Search over thickness of a film with (11-20) faces for a prescribed ionisation energy in Mg4Se3S (P-6m2)

Target: an ionisation energy of 5.526 eV (tolerance 0.020 eV) for Mg4Se3S (P-6m2), adjusted through the thickness of a film with (11-20) faces. Method: PBEsol, the unnamed code. The computed settings are restricted to 4.5, 6.7, 8.9 and 11.1 Å.

Starting at 11.1 Å, the calculation gives 5.407 eV.

An end setting was used first and its value is too low. Only one side is left to search, and 6.7 Å comes next, with 5.564 eV.

The target is bracketed by the runs at 6.7 Å and 11.1 Å. A run at 8.9 Å, between them, yields 5.518 eV.

The result agrees with the target of 5.526 eV within the tolerance, so no further runs were made.

The complete set of runs, in the order performed, is given in the following table.

| thickness (Å) | ionisation energy (eV) |
|---|---|
| 11.1 | 5.407 |
| 6.7 | 5.564 |
| 8.9 | 5.518 |